## Looking for the volume per atom that gives YN (rock salt) the wanted band gap

At which volume per atom does the band gap of YN (rock salt) come to 0.56 eV, give or take 0.01 eV? We answer this with r2SCAN runs in the unnamed code. The available settings are limited to 13.791, 14.671, 14.768 and 15.111 Å³, and the answer must be sought among these.

Run 1 at 13.791 Å³ gives 0.47 eV. Since the first run already used an extreme setting and its value was too low, the search can only move one way. 14.671 Å³ is next and gives 0.57 eV. This falls within the tolerance of the target, and the search ends after two runs. For the record, interpolation between runs puts exactly 0.56 eV at about 14.5830 Å³.